To find the thickness of a film with (100) faces at which Y3Al2 (P4_2/mnm) has a mean nearest-neighbour distance of 2.9888 Å (within 0.0003 Å), I ran a series of PBE calculations with VASP. We can run the calculation at 4.1, 8.2, 12.4 and 16.5 Å and at no other setting.

Starting at 16.5 Å, the calculation yields 2.9896 Å. The first run used the setting at the very end of the range, and its result was too high, so the search continued with the settings on the only side left, beginning with 8.2 Å. It gave 2.9853 Å. With the target bracketed by 8.2 Å and 16.5 Å, a run at 12.4 Å between them comes out at 2.9888 Å. That is within the tolerance of the target, so the search stops here.